At which biaxial strain in the (0001) plane does the density of GaGe2SbTe5 (P3m1) reach 6.40 g/cm³ within 0.01 g/cm³? Determined by calculations with vdW-DF-C09 in SIESTA 5.4.2. Only the settings -2, -1, 0, +1 and +2 % are available for runs.

The first run, at +1 %, gives 6.28 g/cm³.
0 % comes next, because the value is too low and stretching a crystal usually lowers its density. It yields 6.34 g/cm³.
A straight line through the last two results points to about -1.0 %. The nearest setting, -1 %, gives 6.40 g/cm³.
The search is complete after three runs, as this result lies within tolerance.